Search over strain along a shortest lattice vector under uniaxial stress for the minimum direct gap of Bi5SbTe8Se (single layer)

Target: minimum direct gap of 2.114 eV for Bi5SbTe8Se (single layer), within 0.005 eV. Setting to vary: strain along a shortest lattice vector under uniaxial stress. Calculations with PBE0@PBE in GPAW. Before these runs, all structures were relaxed with PBEsol. We can compute at -0.75, 0, +0.75 and +1.5 % and at no other settings.

First calculation at 0 % gives 2.089 eV. Under the target. A second setting is needed, +1.5 %. Result is 2.017 eV.

A line through the last two points hits the target near -0.52 %. Closest option is -0.75 %. Got 2.113 eV. That is within the tolerance. We stop here.

Table of runs, in order:

| strain (%) | minimum direct gap (eV) |
|---|---|
| 0 | 2.089 |
| 1.5 | 2.017 |
| -0.75 | 2.113 |